Finding the biaxial strain in the (0001) plane that gives MgI2 (R-3m) a target density

Problem: find the biaxial strain in the (0001) plane for which the density of MgI2 (R-3m) is 4.40 g/cm³, within 0.01 g/cm³. Method: calculations with PBE+D3(BJ), carried out in VASP. Runs are possible at -1.5, 0, +1.5 and +3 % and at no other setting.

The search begins with a run at 0 %, which gives 4.58 g/cm³. It is known that stretching a crystal usually lowers its density. Since the value so far is too high, this points the search toward +3 %, and that setting gives 4.40 g/cm³. The search is therefore complete after two runs, with the result within the tolerance.